Searching crystals that contain molybdenum for a target quasiparticle mass enhancement

Among 11 crystals that contain molybdenum, we want the one that reaches a quasiparticle mass enhancement of 1.11, within 0.01. We compute the quasiparticle mass enhancement with PBEsol+DMFT in w2dynamics 1.1.5 on the bands of Quantum ESPRESSO 7.5, one crystal after another. We don't relax the structures in these runs. That step uses r2SCAN, a different method, and happens first. The DMFT results are for the paramagnetic state at 600 K.

From earlier calculations we already have the maximum instantaneous d-shell moment of each candidate, and we put them in a table.

```
candidate         max. instantaneous moment of a d shell (μB)
TaRh6Mo (P-6m2)                                          1.80
W2MoSi6 (Fmmm)                                           1.66
Mo3N (P6_322)                                            1.77
Pd2Mo (Immm)                                             1.84
NbCo6Mo (P4/mmm)                                         1.76
Mo6As5P (P-62m)                                          1.74
WMoN (Imma)                                              1.73
Mo2SiGe (Cmmm)                                           1.75
NbCu6Mo (P4/mmm)                                         1.87
Al4CuMo (I4/mmm)                                         1.69
MoGeO2 (R-3m)                                            1.63
```

Here the maximum instantaneous d-shell moment helps us. For crystals that contain molybdenum, earlier results show that a larger maximum instantaneous d-shell moment mostly means a larger quasiparticle mass enhancement, so we pick candidates accordingly.

We start with W2MoSi6, and its quasiparticle mass enhancement comes out at 1.02. The result is below the target, so we go for a larger maximum instantaneous d-shell moment. With Al4CuMo, at 1.69 μB, we get 1.03. That is too low, so we pick a crystal with a larger maximum instantaneous d-shell moment: Mo6As5P, at 1.74 μB, which gives 1.11. This crystal meets 1.11, and we need to look no further.